The task was to find the strain along [11-20] under uniaxial stress at which the maximum zone-centre phonon frequency without LO shift of BAs (P6_3/mmc) reached 797 cm⁻¹, within 2 cm⁻¹. This was answered with calculations using rev-vdW-DF2 in Quantum ESPRESSO. Runs were limited to 0, +1.5, +3 and +4.5 %, and the answer was sought among these settings only.

The search began with a run at +1.5 % and a result of 807 cm⁻¹. The value was above the target. Since a single run gave no direction, we tried +4.5 % next, which gave 787 cm⁻¹.

The last two runs, joined by a straight line, pointed to about +3.0 %. The next run was therefore made at +3 %, the nearest available setting, and gave 797 cm⁻¹. With this result inside the tolerance, the search was complete after three runs.